What we set out to find was the biaxial strain in the (100) plane that brought the density of ZrS (P4/nmm) to 5.59 g/cm³ within 0.01 g/cm³, using r2SCAN calculations in GPAW 26.7.0. Only the settings -1, 0, +1 and +2 % are admissible for the calculations.

We started at +1 % and got 5.64 g/cm³. At this point the value was too high. We knew that stretching a crystal usually lowers its density, so we moved to +2 %, which gave 5.59 g/cm³. That was within the tolerance, so we stopped there.